At what pressure does the lattice parameter c of TaVN2 (P-6m2) come to 5.458 Å (within 0.002 Å)? To find out, we ran PBEsol calculations in CP2K. The available settings are 0, 3, 6 and 12 GPa, and no others can be run.

The first run, at 0 GPa, gives 5.484 Å.

So far the result is too high. The physics helps here: pressure usually shortens the lattice parameters. Following that, we go to 6 GPa, which gives 5.459 Å. With that, the result is inside the tolerance and no further runs are needed.